## A screen of crystals of space group Pnma for a chosen mean nearest-neighbour distance

Target: a mean nearest-neighbour distance of 2.4294 Å, within 0.0400 Å, from a pool of 9 crystals of space group Pnma. Each run covers one candidate, using PBE in SIESTA 5.4.2. For guidance, the known mean atomic mass of every candidate is listed here.

| candidate | mean atomic mass (u) |
|---|---|
| CaMgSi | 30.8 |
| LiTaO3 | 47.2 |
| HfPtSi | 133.9 |
| AlHO2 | 15.0 |
| FeAs | 65.4 |
| BaI2 | 130.4 |
| VAs | 62.9 |
| CaH2 | 14.0 |
| PtSi | 111.6 |

For crystals of space group Pnma, earlier results mostly pair a higher mean atomic mass with a larger mean nearest-neighbour distance. Candidates are picked with this in mind.

A first run on BaI2 yields 3.5411 Å. With the result too high, we turn to LiTaO3, which has a lower mean atomic mass (47.2 u). Result: 1.9428 Å. A linear estimate based on the last two results gives a mean atomic mass of about 72.5 u. Of the remaining crystals, FeAs is closest at 65.4 u, and its result is 2.3595 Å. With the result too low, we turn to PtSi, which has a higher mean atomic mass (111.6 u). Result: 2.4525 Å. The search is therefore over: this crystal meets 2.4294 Å.